## Minimum direct gap of H4CSN2 (Pmc2_1) as a function of pressure

The pressure giving H4CSN2 (Pmc2_1) a minimum direct gap of 3.091 eV (within 0.010 eV) is sought. Each run uses LDA in VASP. Crystal structures were relaxed with HSE06+D3 before these calculations. Runs are available only at 0, 1, 2 and 4 GPa.

The first calculation, at 0 GPa, gives 3.234 eV. Result of the first run is above the target. That run already sat at the limit of the range, so the search can only move one way. 1 GPa gives 3.136 eV. Still short of the target. Further on at 4 GPa gives 3.013 eV. Estimate by straight line: 2.1 GPa. Next run at 2 GPa: 3.094 eV. The result is close enough to 3.091 eV. Search ends.